Among 10 crystals that contain hafnium, one with a c-axis thermal expansion coefficient at 300 K of 5.56 ×10⁻⁶/K ± 0.60 ×10⁻⁶/K is to be found. PET-OMAD-S calculations in UPET 0.3.1 are made for one candidate at a time.

From earlier calculations, the following values of bulk modulus are available for the candidates:

```
candidate,bulk modulus (GPa)
HfSiO (P4/nmm),183.1
Hf3TiN4 (P4/mmm),248.0
Hf2TiC3 (P-3m1),229.6
HfGeSe (P4/nmm),113.4
Hf2Cd (I4/mmm),83.2
HfSiS (P4/nmm),136.4
Hf2Si (I4/mcm),125.2
HfTa3C4 (P4/mmm),287.9
HfTaN2 (P-3m1),280.7
HfMoC2 (P-3m1),264.6
```

Among crystals that contain hafnium, a higher bulk modulus has mostly been found together with a smaller c-axis thermal expansion coefficient at 300 K in earlier results. The choice of the next candidate was guided by this. HfSiO is calculated first, and its c-axis thermal expansion coefficient at 300 K comes out as 7.57 ×10⁻⁶/K. Too high a value is found, so the search moves to a higher bulk modulus. For Hf2TiC3, with 229.6 GPa, 8.90 ×10⁻⁶/K is obtained. Against the rule of thumb, Hf2TiC3 led further from the target, which shows that more than the bulk modulus matters. The search is continued nonetheless. Since the value is too high, a higher bulk modulus is looked for. Hf3TiN4 (248.0 GPa) is chosen and gives 5.88 ×10⁻⁶/K. With this, the sought crystal is found, and no further candidates were calculated.